### Matching a wanted formation energy among crystals of three elements

Which of 12 crystals of three elements has a formation energy of -1.3168 eV/atom, give or take 0.0900 eV/atom? To answer this, we calculate the formation energy of one candidate after another, using optB88-vdW in SIESTA 5.4.2. Earlier calculations already give the mean nearest-neighbour distance for each candidate, as listed in the following table.

<table>
<tr><th>candidate</th><th>mean nearest-neighbour distance (Å)</th></tr>
<tr><td>Ge7SnTe8 (Cm)</td><td>2.89</td></tr>
<tr><td>ScNbS4 (P2/m)</td><td>2.48</td></tr>
<tr><td>Pt4Si3Ge (P2_1)</td><td>2.45</td></tr>
<tr><td>Ba3AgN (P6_3/mmc)</td><td>2.90</td></tr>
<tr><td>Al4Ni3Pd (P4/mmm)</td><td>2.54</td></tr>
<tr><td>CoNiSi2 (Pmn2_1)</td><td>2.29</td></tr>
<tr><td>Re2MoO9 (P-3m1)</td><td>1.88</td></tr>
<tr><td>ZrMoN2 (R-3m)</td><td>2.24</td></tr>
<tr><td>In2SbAs (P3m1)</td><td>2.74</td></tr>
<tr><td>ZrGeO4 (I4_1/a)</td><td>1.87</td></tr>
<tr><td>Na6ZnSb2 (C2/m)</td><td>3.05</td></tr>
<tr><td>ZnSiO3 (R-3)</td><td>1.83</td></tr>
</table>

Earlier results for crystals of three elements show that those with a larger mean nearest-neighbour distance mostly have a higher formation energy, and we use this to guide the choice of candidates.

The first candidate is In2SbAs, and the calculation gives -0.1405 eV/atom. Since we are above the target, the next candidate should have a smaller mean nearest-neighbour distance. We choose CoNiSi2, whose mean nearest-neighbour distance is 2.29 Å, and get -0.4563 eV/atom. Too high. A crystal with a smaller mean nearest-neighbour distance should bring us closer, so we try Re2MoO9 with 1.88 Å, which gives -1.9993 eV/atom. That falls short of the target, so we move to ZrMoN2, which has a larger mean nearest-neighbour distance of 2.24 Å. The calculation gives -1.3703 eV/atom. The calculation for ZrMoN2 gives -1.3703 eV/atom, within the tolerance, so we stop here after four runs.